**WO3 (ReO3 type): determination of the strain along [110] under uniaxial stress required for a specified minimum direct gap**

At what strain along [110] under uniaxial stress does WO3 (ReO3 type) have a minimum direct gap of 1.661 eV, within 0.010 eV? This is determined by calculation, using PBE in CP2K 2026.2. Calculations can only be run at the following settings: -3, -2, -1 and 0 %.

Starting at 0 %, the value obtained is 1.782 eV.

Because the first setting was at the edge of the range and its value was too high, the remaining settings all lie in one direction. -2 % follows and returns 1.660 eV.

The result is within tolerance of the target of 1.661 eV, and the search closes here.

Interpolation between the runs suggests that 1.661 eV exactly corresponds to about -1.98 %.